# Finding a crystal with a chosen maximum zone-centre phonon frequency without LO shift among crystals of space group Immm

I searched 11 crystals of space group Immm for a maximum zone-centre phonon frequency without LO shift of 523 cm⁻¹, allowing 20 cm⁻¹ either way, calculating one candidate at a time with PBEsol in VASP.

Each candidate's bulk modulus is known from earlier calculations and is given in the following table.

```json
[
  {"candidate": "Ba2PdO3", "bulk modulus (GPa)": 100.07},
  {"candidate": "Sr2PbO3", "bulk modulus (GPa)": 76.36},
  {"candidate": "Cu2Ru", "bulk modulus (GPa)": 212.57},
  {"candidate": "Ba5Se4S", "bulk modulus (GPa)": 41.36},
  {"candidate": "YIn2N3", "bulk modulus (GPa)": 171.74},
  {"candidate": "NaLi2F3", "bulk modulus (GPa)": 62.27},
  {"candidate": "Sc2GaN3", "bulk modulus (GPa)": 212.54},
  {"candidate": "AlGa2N3", "bulk modulus (GPa)": 242.91},
  {"candidate": "Zr2Hf3N5", "bulk modulus (GPa)": 282.76},
  {"candidate": "Pb3SeS2", "bulk modulus (GPa)": 57.78},
  {"candidate": "Ti2VC3", "bulk modulus (GPa)": 286.36}
]
```

In my earlier results for crystals of space group Immm, those with a higher bulk modulus mostly also have a higher maximum zone-centre phonon frequency without LO shift. I used this to guide the choice, but only within crystals of space group Immm.

1. The search began with NaLi2F3, which gave a maximum zone-centre phonon frequency without LO shift of 437 cm⁻¹.
2. Too low. I picked Ba2PdO3 next, with a higher bulk modulus of 100.07 GPa, and obtained 540 cm⁻¹.

The value is close enough to 523 cm⁻¹, so this crystal is the one I wanted, found after two runs.